Selection by elastic constant C33 among crystals of three elements

Of 10 crystals of three elements, the one whose elastic constant C33 equals 165 GPa to within 10 GPa is to be identified. Calculations are done singly, with PBE using VASP 6.6.1. For each candidate, the mean nearest-neighbour distance is available from earlier work and is summarised here.

```
candidate  structure  mean nearest-neighbour distance (Å)
MgPb3Se4        R-3m                                2.992
ZnCo3Si5        P3m1                                2.314
Si2PbC3         P3m1                                1.938
BeGeAs2        I-42d                                2.317
MgZnSe2          R3m                                2.512
Ba2PbO4       I4/mmm                                2.305
ZnSnO3           R32                                2.056
ZrTaSi2         R-3m                                2.611
TaCoRu2       P4/mmm                                2.700
NaMgSb        P4/nmm                                3.010
```

Among crystals of three elements, a larger mean nearest-neighbour distance has in earlier results mostly gone with a lower elastic constant C33, and the selection is made accordingly.

The first calculation, for MgZnSe2, yielded 91 GPa. Too low. Following the rule of thumb, Ba2PbO4 was chosen next for its smaller mean nearest-neighbour distance of 2.305 Å, and it gave 169 GPa. The result matches the target of 165 GPa, so this is the crystal that was looked for. The search took two runs.